To find out at which biaxial strain in the (100) plane the in-plane stress of TaNbW2C4 (P2/m) equals -5.8 GPa to within 0.6 GPa, a series of PBE calculations was run in VASP 6.6.1. Only the settings -1, -0.5, +0.5 and +1 % were available for the runs.

A first run was made at +1 % and gave 5.6 GPa. It is known that more stretching needs more tensile stress. As the current value was too high, this pointed towards -0.5 %, and that run returned -2.9 GPa.

A linear estimate from the last two runs puts the target near -1.01 %, so I chose the nearest available setting, -1 %, where the result is -5.8 GPa. Since this result lies within the tolerance, the search was complete after three runs.